The aim is to find, among 13 crystals of three elements, one with a maximum zone-centre phonon frequency without LO shift of 877.86 cm⁻¹ to within 30.00 cm⁻¹. Candidates are calculated one after another using MACE-MPA-0 in MACE 0.3.16.

Each candidate's mean atomic mass, known beforehand, is given in the following table.

```
candidate              mean atomic mass (u)
NbIr6Ge6 (P6/mmm)                     129.4
MnNiSb (half-Heusler)                  78.5
Y2Al3N5 (I4/mmm)                       32.9
WSiO4 (F-43m)                          46.0
TaSbO (P2_1/c)                        106.2
ZnBe3O4 (Amm2)                         19.6
Zr3HfSi4 (Pmma)                        70.6
ZrSiGe2 (P3m1)                         66.1
CoNiCu2 (Pmm2)                         61.2
AlPSe4 (I-4)                           62.3
Ca2GeO4 (P2_1/c)                       31.0
Pt6TeSe5 (R32)                        141.1
Al2Cd3Pt3 (Pmm2)                      122.1
```

For crystals of three elements, earlier results indicate that the maximum zone-centre phonon frequency without LO shift is mostly lower where the mean atomic mass is higher. This trend guides the choice. For the first candidate, MnNiSb, the maximum zone-centre phonon frequency without LO shift comes out as 224.84 cm⁻¹. This is too low, so a crystal with a lower mean atomic mass comes next: ZnBe3O4, whose mean atomic mass is 19.6 u. It gives 878.74 cm⁻¹. Since its value falls within the tolerance, this crystal is the one sought.